## The band gap of crystals of space group P2_1/m and the search for a given value

Among 11 crystals of space group P2_1/m, I looked for one with a band gap of 2.673 eV, within 0.200 eV, calculating the band gap with PBE in Quantum ESPRESSO 7.5 for one candidate at a time.

The following table gives the mean nearest-neighbour distance of the candidates, taken from earlier calculations.

```
candidate	mean nearest-neighbour distance (Å)
LaYO3	2.2936
SrSO3	1.7652
PdPtSi2	2.4446
ZrHfO4	2.0663
Ti3CN2	2.1223
NiPdSi2	2.3513
CoNi3Si4	2.2792
TiVO4	1.7958
Sn3Te2	3.0942
CaSb2	3.1067
BaCSNCl	2.0158
```

To choose the next candidate, I relied on earlier results for crystals of space group P2_1/m: those with a larger mean nearest-neighbour distance mostly show a smaller band gap.

Starting with Ti3CN2, I obtained a band gap of 0.000 eV.

The result being too low, the next candidate was TiVO4, which has a smaller mean nearest-neighbour distance (1.7958 Å). It gave 0.239 eV.

Since this falls short of the target, I turned to a crystal with a smaller mean nearest-neighbour distance, namely SrSO3 (1.7652 Å), and obtained 4.484 eV.

I regret that the search ended without finding a crystal that meets the requirement. By the rule that guided it and by the results obtained, the mean nearest-neighbour distance of the wanted crystal should fall between 1.7652 Å and 1.7958 Å. No untried candidate lies in that interval. Of all the crystals computed, SrSO3 came closest, with 4.484 eV.